Calculations with PBE in GPAW are made for one candidate at a time to find which of 14 films with (11-20) faces has a surface energy of 1.750 J/m² to within 0.070 J/m². Starting point: mean nearest-neighbour distance per candidate, from earlier calculations.

| candidate | crystal structure | film | mean nearest-neighbour distance (Å) |
|---|---|---|---|
| SiSnC2(11-20) | R3m | 10.0 Å | 1.9296 |
| Be(11-20) | hcp | 6.8 Å | 2.1555 |
| InCuAuSb(11-20) | P3m1 | 6.5 Å | 2.6578 |
| Li2Zn2AsP(11-20) | R3m | 6.2 Å | 2.4620 |
| PtTe(11-20) | R-3m | 7.9 Å | 2.6061 |
| K4BeAsP(11-20) | R3m | 14.2 Å | 2.7203 |
| SiGe2Pb(11-20) | R3m | 6.3 Å | 2.4867 |
| Nb2BP(11-20) | P6_3/mmc | 5.0 Å | 2.2815 |
| Sc2In(11-20) | P6_3/mmc | 7.6 Å | 3.0037 |
| GeSiC2(11-20) | R3m | 6.4 Å | 1.7032 |
| Ga2SbAs(11-20) | R3m | 6.3 Å | 2.5394 |
| NaCoO2(11-20) | P6_3/mmc | 7.3 Å | 1.9728 |
| InSb(11-20) | wurtzite | 4.7 Å | 2.8121 |
| AgAu(11-20) | R-3m | 8.8 Å | 2.8561 |

Among films with (11-20) faces, a larger mean nearest-neighbour distance has mostly gone with a lower surface energy in earlier results, and the search uses this to choose the next candidate. The first candidate is NaCoO2(11-20). Its surface energy comes out as 1.494 J/m². Since the result is below target, SiSnC2(11-20) is chosen for its smaller mean nearest-neighbour distance of 1.9296 Å. It gives 1.794 J/m². The value agrees with 1.750 J/m² within tolerance, which identifies this crystal as the one being searched for.